Finding the volume per atom that sets the pressure of PbS (rock salt)

For PbS (rock salt), the volume per atom is changed until the pressure is 6.2 GPa, within 0.3 GPa. All runs are done with BLYP+D4 in VASP 6.6.1. Only the values 24.52, 25.564, 26.607 and 27.129 Å³ can be sampled in the calculations.

We start at 27.129 Å³. The result is 0.4 GPa. The value so far is too low. We know that a smaller volume means a higher pressure. The next run therefore used 25.564 Å³. It gave 3.2 GPa. A linear estimate from the last two runs puts the target near 23.89 Å³. The closest setting is 24.52 Å³. It gives 6.3 GPa. The value is within the tolerance. No further runs are needed. The search took three runs.